Which of the 12 crystals of three elements has a volume per atom of 7.743 Å³, within 0.600 Å³, is found by calculating candidates in turn with PBE in the unnamed code.

For each candidate, the mean atomic mass is already available:

```
candidate                  mean atomic mass (u)
CaSbO3 (cubic perovskite)                    42
FeNiB2 (I-4m2)                               34
Co5Pd3Si8 (Cm)                               52
GaInN2 (I-42d)                               53
GaInBi2 (R3m)                               151
GdGeSn (I-4m2)                              116
WSiGe (P4/mmm)                               95
TaWS8 (P422)                                 62
NiCuRh (Fmm2)                                75
AuHgGe8 (C222)                               98
LaMnO3 (R-3c)                                48
Na3SbSe4 (I-43m)                             63
```

The choice is guided by earlier results for crystals of three elements: in these, a higher mean atomic mass mostly comes with a larger volume per atom.

Co5Pd3Si8 is calculated first and gives 12.986 Å³. Too high. Next is a crystal with a lower mean atomic mass, namely FeNiB2 (34 u), which gives 8.024 Å³. This crystal meets the target 7.743 Å³ within the tolerance, so it is the one sought. The search ends after two runs.